At which biaxial strain in the (001) plane does the minimum direct gap of Si2GeO6 (C2) come to 4.68 eV, within 0.01 eV? The question is addressed by calculations with PBE, carried out in Quantum ESPRESSO. Runs can be carried out at -1.5, 0, +1.5 and +3 %, and at no other settings.

The search begins at 0 %, where the result is 4.77 eV.
This is above the target, and a single run does not show in which direction to move, so a second run is made at +3 %. It gives 4.68 eV.
With this value inside the tolerance, no further runs are needed.